Let us find the pressure at which Sr2ZrTiO6 (I4/m) reaches a minimum direct gap of 2.847 eV, to within 0.007 eV. We try settings one at a time, calculating each with Quantum ESPRESSO at the optB88-vdW level. The atomic positions and cell shapes were taken from a relaxation with PBEsol. The available settings are limited to 0, 1.5, 3 and 6 GPa.

The first run, at 0 GPa, gives 2.780 eV. We began at one end of the range and got a value below the target. The search can only continue in one direction now. Trying 3 GPa gives 2.847 eV. This meets the target of 2.847 eV within the tolerance, which took two runs in all.